We want to find the strain along [100] under uniaxial stress at which AgAu (P4/mmm) has a volume per atom of 17.774 Å³, give or take 0.010 Å³. To find it, we run PBE calculations in VASP 6.6.1. The available settings are limited to -3, -1.5, 0, +1.5 and +3 %.

Our first try is at 0 %, which gives 17.821 Å³.

Our current value is too high, and stretching a crystal usually gives it more volume. The search therefore moves to −1.5 %, which gives 17.777 Å³. That is within the tolerance, so the search ends here.